Calculations with PBEsol in VASP 6.6.1 determine the biaxial strain in the (100) plane at which the density of PbZrO3 (Amm2) comes to 7.802 g/cm³, within 0.030 g/cm³. Runs are available only at -3, -1.5, 0, +1.5 and +3 %.

The first run, at -1.5 %, gives 8.107 g/cm³.
So far the value was too high. The next setting, 0 %, lies on the side indicated by the fact that stretching a crystal usually lowers its density. Its result was 7.947 g/cm³.
A linear estimate points to roughly +1.4 %, so the next run is at the nearest setting, +1.5 %. It gives 7.796 g/cm³.
The value is close enough to the target, so no further run is needed. The search took three runs.

The following table gives every run described above, in order of execution.

\begin{tabular}{lr}
\hline
strain (\%) & density (g/cm³) \\
\hline
-1.5 & 8.107 \\
0 & 7.947 \\
1.5 & 7.796 \\
\hline
\end{tabular}